For Zr2Hf2CN3 (P3m1), which pressure gives a mean nearest-neighbour distance of 2.2594 Å? Within 0.0006 Å is close enough. Calculations with r2SCAN in VASP will tell. We can only run the calculations at 0, 1.5, 3 and 4.5 GPa.

The first run is at 3 GPa. It gives 2.2630 Å.

The current value is too high. It is known that pressure usually brings the atoms closer together. This points towards 4.5 GPa, which gives 2.2592 Å.

That is close enough to 2.2594 Å. The search stops after two runs.

An interpolation between the runs puts the exact value of 2.2594 Å at roughly 4.42 GPa.